**Which strain along [001] under uniaxial stress gives Ti6AuIr (Pm-3) the wanted density**

Search log for Ti6AuIr (Pm-3): which strain along [001] under uniaxial stress gives a density of 9.08 g/cm³, with a tolerance of 0.01 g/cm³? Each point is a PBEsol calculation in VASP 6.6.1. Runs can be done at -1.5, 0, +1.5 and +3 % only.

At 0 %, the first calculation returns 9.03 g/cm³.
Because stretching a crystal usually lowers its density, a value that is too low means stepping toward -1.5 %. Result: 9.08 g/cm³.
This meets the tolerance. Search finished.